ZnCo2Si (P4/mmm): share of Zn replaced by Cd required for a specified density

The task is to find the share of Zn replaced by Cd at which the density of ZnCo2Si (P4/mmm) reaches 8.13 g/cm³, within 0.03 g/cm³. Each run is a PBEsol calculation in SIESTA 5.4.2. Only the settings 0, 33.3, 66.7 and 100 % are supported for runs.

The initial run is made at 33.3 % and gives 8.31 g/cm³. The value is above the target, and the direction is not yet known. A second run is made at 100 %, giving 8.72 g/cm³. Drawing a straight line through the last two results puts the target near 4 %. The next run uses 0 % and gives 8.13 g/cm³. The result matches the target 8.13 g/cm³ within the tolerance, so no further runs are needed.